For AlTl3 (P-6m2), we search for the pressure that gives a density of 10.04 g/cm³ within 0.03 g/cm³, calculating each setting with PET-MAD-S 1.6 in UPET. Keep in mind that calculations are available only at 0, 0.5, 1 and 2 GPa, so the answer has to be one of these settings.

The calculation at 0 GPa comes out at 9.72 g/cm³. So far the result is too low. Recall that pressure raises the density. Following that, we try 1 GPa next and obtain 10.04 g/cm³. This meets the target of 10.04 g/cm³ within the tolerance, so no further runs are needed.